We search for the biaxial strain in the (001) plane that brings the band gap of TaAlO4 (I4_1md) to 2.518 eV ± 0.010 eV. All runs use PBE in CP2K. The choice of setting is limited to -1.5, 0, +1.5 and +3 %.

The first run, at 0 %, gives 2.580 eV. This lies above the target. A second setting, −1.5 %, is tried to find the direction. The result is 2.511 eV. The target is met within the tolerance, and the search is complete.